Search over the pressure for Ir (hcp), target density 22.7 g/cm³, tolerance 0.1 g/cm³. Method PET-OMat-S, program UPET. Only the following settings are open for runs: 0, 5, 10, 15 and 20 GPa.

At 10 GPa the first run gives 22.5 g/cm³. With the value too low, 20 GPa is taken next, since pressure raises the density. Obtained: 23.1 g/cm³.

A straight line through the last two runs reaches the target at about 13.3 GPa. Nearest available setting 15 GPa: 22.8 g/cm³. That meets the target 22.7 g/cm³ within tolerance. Search stopped after three runs.